The question here is which of 13 crystals of space group Imm2 has a volume per atom of 8.5 Å³, within 0.8 Å³. The volume per atom was calculated with PBE in the unnamed code, for one candidate at a time.

The table below lists the mean atomic mass of each candidate, which is already known.

```json
[
  {"candidate": "Si5Ge", "mean atomic mass (u)": 36},
  {"candidate": "MgF2", "mean atomic mass (u)": 21},
  {"candidate": "GaF", "mean atomic mass (u)": 44},
  {"candidate": "B", "mean atomic mass (u)": 11},
  {"candidate": "Cd2S5", "mean atomic mass (u)": 55},
  {"candidate": "AlIn2As3", "mean atomic mass (u)": 80},
  {"candidate": "Zn5S3O2", "mean atomic mass (u)": 46},
  {"candidate": "BaTe", "mean atomic mass (u)": 132},
  {"candidate": "YbH3", "mean atomic mass (u)": 44},
  {"candidate": "SiGe5", "mean atomic mass (u)": 65},
  {"candidate": "Pt9Rh7", "mean atomic mass (u)": 155},
  {"candidate": "PN", "mean atomic mass (u)": 22},
  {"candidate": "Al2InAs3", "mean atomic mass (u)": 66}
]
```

In earlier results for crystals of space group Imm2, the mean atomic mass and the volume per atom mostly rise together, so that a higher mean atomic mass goes with a larger volume per atom. We use this to pick candidates.

A first calculation for AlIn2As3 gives 27.3 Å³.

This is too high, so the next candidate should have a lower mean atomic mass. We chose MgF2, with a mean atomic mass of 21 u, which gives 11.3 Å³.

A straight line through the last two results puts the target at a mean atomic mass of about 11 u. Of the candidates left, B comes nearest (11 u), and it gives 9.0 Å³.

With this result, the crystal is identified after three runs.